Identification of a crystal with a specified Debye temperature among crystals that contain chromium

The task was to find which of 11 crystals that contain chromium has a Debye temperature of 905.03 K, within 10.00 K. The Debye temperature was calculated for one candidate at a time with r2SCAN in VASP. The candidates and their known mean atomic mass were as follows.

| candidate | structure | mean atomic mass (u) |
|---|---|---|
| Cr2Al | I4/mmm | 43.66 |
| CrSi2 | P6_222 | 36.06 |
| ZrCrN2 | P4/mmm | 42.81 |
| CrIr | P4/mmm | 122.11 |
| CrSi2 | I4/mmm | 36.06 |
| BaCrO3 | cubic perovskite | 47.46 |
| HfCrN2 | P4/mmm | 64.62 |
| V2CrFe | Heusler | 52.43 |
| TiCr3N4 | Pm-3m | 32.49 |
| CrSi2 | P6_422 | 36.06 |
| HfCr3N4 | Pm-3m | 48.81 |

The candidates were ordered using a trend found in earlier results for crystals that contain chromium: those with a higher mean atomic mass mostly had a lower Debye temperature.

1. The first candidate was CrIr, with a Debye temperature of 492.39 K.
2. To bring the value up, a lower mean atomic mass was needed. V2CrFe, at 52.43 u, was calculated and returned 585.94 K.
3. With the result too low, the search moved to a lower mean atomic mass: TiCr3N4 (32.49 u), which gave 904.23 K.

The result met the target of 905.03 K within the tolerance, so this was the crystal being sought.